The aim is to find the strain along [0001] under uniaxial stress at which Zr3AlMo2N6 (P3m1) has a uniaxial stress of -6.4 GPa, to within 1.0 GPa. Calculations were carried out with PET-OMAD-S in UPET. The setting may take the values -3, -1.5, +1.5 and +3 % and no others.

A first calculation at -3 % gives a value of -13.5 GPa.

The result up to this point is too low. Given that more stretching needs more tensile stress, the setting +1.5 % is taken next, and it gives 7.0 GPa.

The last two runs, joined by a straight line, point to approximately -1.4 %. At -1.5 %, the closest available setting, the value is -7.0 GPa.

This agrees with the target of -6.4 GPa within the tolerance, and the search ends after three runs.

The runs described above are listed below in the order in which they were carried out.

```
strain (%)  uniaxial stress (GPa)
-3                          -13.5
1.5                           7.0
-1.5                         -7.0
```